Problem: for CaGa (Cmcm), which share of Ga replaced by Sn brings the lattice parameter b to 11.53 Å within 0.01 Å? Each trial is a PBE calculation in SIESTA. Runs are possible only at 0, 8.33, 12.5 and 25 %.

Start at 12.5 %: the result is 11.45 Å. Too low. A single run does not tell the direction, so we try 8.33 % as well and get 11.53 Å. Close enough to 11.53 Å, within the tolerance. Done.